A search among crystals of four elements for a given mean nearest-neighbour distance

One of 11 crystals of four elements with a mean nearest-neighbour distance of 2.5761 Å, within a tolerance of 0.0300 Å, is sought. The candidates are calculated in turn with SevenNet-l3i5, using SevenNet.

For all candidates the mean atomic mass is known in advance. The values are given in the following table.

| candidate | structure | mean atomic mass (u) |
|---|---|---|
| Na2TaNbO6 | Fm-3m | 41.6 |
| Li2HClO | Pnma | 13.3 |
| CaW2PbS6 | P4/mmm | 80.7 |
| TaNbO4F2 | P4/mmm | 47.0 |
| Ca6SiGeO2 | Imm2 | 37.3 |
| Ga2In2SbAs3 | Cm | 89.5 |
| Sc2AlIn3N6 | Fmmm | 45.4 |
| Rb2ZnCoCl6 | P-3m1 | 50.8 |
| TaNb2VO10 | P4mm | 41.3 |
| SiGePbC | R3m | 80.0 |
| YbZrWO6 | P4mm | 60.5 |

For crystals of four elements, a higher mean atomic mass has mostly been found to go with a larger mean nearest-neighbour distance in earlier results, and the choice of the next candidate is guided accordingly. For the first candidate, Sc2AlIn3N6, the calculation gives 2.2021 Å. To raise the result, a crystal with a higher mean atomic mass is required, and SiGePbC, with 80.0 u, is selected. It gives 2.2699 Å. The value is too low. The next candidate is therefore Ga2In2SbAs3, whose mean atomic mass is higher, at 89.5 u, and for which 2.5778 Å is obtained. This crystal meets the target of 2.5761 Å within the tolerance and is thus the one that was sought. The search required three runs.